Selecting among crystals that contain nitrogen by effective hole mass

To find which of 13 crystals that contain nitrogen reaches an effective hole mass of 0.28 mₑ within 0.07 mₑ, the candidates are calculated one after another with CP2K 2026.2 at the PBE level. The band gap of each candidate is known from earlier calculations and is listed in the following table.

```
candidate    structure  band gap (eV)
AlIn2N3          I-4m2          0.412
YAlN2             P3m1          1.721
YAl3InN5          Imm2          1.376
Sc2InN3           P3m1          1.620
TaNO            P2_1/c          1.967
AlGa2BN4            Pm          2.750
Zr3Si3N8            R3          2.441
Ca3In2N4          C2/c          0.828
Ga5InN6             Cm          1.084
Al2In3N5           R3m          0.433
TaNbAl2N4O2         P1          2.878
Ti3Si3N8           P-6          1.881
Ga3AlN4             Pm          2.195
```

Among crystals that contain nitrogen, earlier results indicate that a larger band gap mostly goes together with a larger effective hole mass, which served as a guide in selecting the next candidate.

The search starts with Ga3AlN4, for which the calculation gives 0.54 mₑ. As the result exceeds the target, the search turns to a crystal with a smaller band gap, namely Ti3Si3N8 (1.881 eV), and obtains 1.76 mₑ. The value for Ti3Si3N8 departs from the target rather than approaching it, a reminder that the band gap is not the only factor involved. Because the last value is too high, AlIn2N3 is chosen next for its smaller band gap of 0.412 eV, yielding 0.16 mₑ. Drawing a straight line through the two most recent results places the target at a band gap of roughly 0.522 eV, which leads to Al2In3N5 (0.433 eV) and a result of 0.24 mₑ. As this result meets the target within the tolerance, this crystal is the one being looked for, and the search was complete after four runs.